## Searching crystals that contain tantalum for a wanted formation energy

To find a formation energy of -2.659 eV/atom within 0.100 eV/atom among 14 crystals that contain tantalum, we calculated the candidates one at a time with PBEsol in GPAW. We already have the mean atomic mass for all candidates, as shown here:

| candidate | structure | mean atomic mass (u) |
|---|---|---|
| HfTa3C2 | C2/m | 124.2 |
| Sr2TaBiO6 | C2/m | 66.1 |
| TaNb2P3 | C2 | 76.6 |
| Ta2NbAs2P | Pm | 105.9 |
| ScTaP2 | P-6m2 | 72.0 |
| TaRu2 | cubic Laves | 127.7 |
| TaAsP | Cm | 95.6 |
| TaCu3Te2Se2 | Cmm2 | 98.1 |
| Ta2CdMo | Heusler | 142.6 |
| Ca2TaBiO6 | C2/m | 56.6 |
| NaTaS3 | R3c | 60.0 |
| TaCo2 | cubic Laves | 99.6 |
| TaMo3 | R-3m | 117.2 |
| TaNb3Bi2As2 | Cm | 128.4 |

Earlier results for crystals that contain tantalum show that those with a higher mean atomic mass mostly have a higher formation energy. This helps decide which candidate to try next.

The first candidate is NaTaS3, with a formation energy of -0.965 eV/atom. Too high. We move to a lower mean atomic mass and try Ca2TaBiO6 (56.6 u), which gives -2.577 eV/atom. This crystal is the one we were after, and the search ends.